I was looking for one among 11 films that contain oxygen with a work function of 6.1 eV, to within 0.1 eV. Each candidate was calculated in turn in the unnamed code using PBE. Earlier calculations had given the mean nearest-neighbour distance for every candidate, listed below.

\begin{tabular}{lrrr}
\hline
candidate & crystal structure & film & mean nearest-neighbour distance (Å) \\
\hline
MgZnO2(100) & Cmmm & 3.9 Å & 1.934 \\
Sr2CuO3(001) & Immm & 12.7 Å & 2.151 \\
V2SeO3(100) & – & 9 Å, Se at the surface & 1.942 \\
EuGdO2(11-20) & R3m & 3.8 Å & 2.241 \\
Y2BiO2(100) & I4/mmm & 7.8 Å & 2.371 \\
CuO(101) & – & 8 Å, O at the surface & 1.877 \\
FeO(101) & P4\_2/mmc & 9.9 Å & 1.889 \\
TiVO4(010) & Pmn2\_1 & 7.4 Å & 1.824 \\
Mg2CdO3(10-10) & P-3m1 & 10.8 Å & 2.043 \\
Ti2O(10-10) & CdI2 type & 12.9 Å & 2.091 \\
Cu2P2O7(110) & C2/m & 15.6 Å & 1.613 \\
\hline
\end{tabular}

In earlier results for films that contain oxygen, the work function was mostly smaller when the mean nearest-neighbour distance was larger, which I used to pick the next candidate. The first candidate was EuGdO2(11-20), and its work function came out as 2.7 eV. The result was below the target, so the next candidate needed a smaller mean nearest-neighbour distance. I chose TiVO4(010) (1.824 Å), which gave 4.8 eV. Since the value was too low, I went for Cu2P2O7(110), with a smaller mean nearest-neighbour distance of 1.613 Å. It came out at 6.5 eV. No untried candidate had a mean nearest-neighbour distance between 1.613 Å and 1.824 Å, which is where the results and the search rule placed the crystal we were after. I closed the search at that point. The closest value came from Cu2P2O7(110), at 6.5 eV.